This entry searches for the pressure at which CaCd2P2 (P-3m1) has a mean nearest-neighbour distance of 2.7005 Å, within 0.0030 Å. All runs use MACE-MPA-0 in MACE 0.3.16. Runs are available only at 0, 1.5, 3 and 6 GPa.

At 0 GPa, the first run gives 2.7202 Å. So far the value is too high. The search moves to 3 GPa because pressure usually brings the atoms closer together. Result: 2.6853 Å. A linear estimate from the last two runs puts the target at about 1.7 GPa. The next run is at 1.5 GPa, the nearest setting. Result: 2.7018 Å. That is close enough to 2.7005 Å. Search done after three runs.